The aim of this part of the work was to locate the thickness of a film with (110) faces for which the mean nearest-neighbour distance of BaB6 (Pm-3m) equals 1.908 Å within a tolerance of 0.002 Å. The calculations were carried out with PBEsol in GPAW 26.7.0. Since runs are possible only at 6, 9, 12 and 15 Å, the answer is restricted to these values.

An initial calculation at 9 Å yields 1.890 Å.

The value is below the target, but a single point cannot reveal which way to move, so a further calculation at 15 Å was performed. It gives 1.908 Å. This is close enough to the target of 1.908 Å to fall within the tolerance, which ended the search.